Runs with SCAN in VASP are used to pin down the biaxial strain in the (0001) plane at which the band gap of CuRhO2 (R-3m) equals 1.03 eV, to within 0.01 eV. These runs used structures relaxed previously with PBE. The set-up allows 0, +1.2, +2.4 and +3.6 % only, so any answer has to come from one of these.

First run at 0 %: 1.09 eV.
As the opening run used the end-most setting and the result was too high, the search can only go one way from here. +2.4 % gave 1.03 eV.
This meets the target of 1.03 eV to within the tolerance, and the search ends.